For Sr2TiVO6 (P4/mmm), which biaxial strain in the (100) plane brings the volume per atom to 12.268 Å³, give or take 0.020 Å³? We find out by running MACE-MPA-0 in MACE 0.3.16. Keep in mind that the runs are limited to -0.8, 0, +0.8 and +1.6 %.

At 0 %, the first result is 12.151 Å³. So far the result is too low. We know that stretching a crystal usually gives it more volume. That points us to +0.8 %, and this run gives 12.273 Å³. That is within the tolerance, so the search ends here after two runs.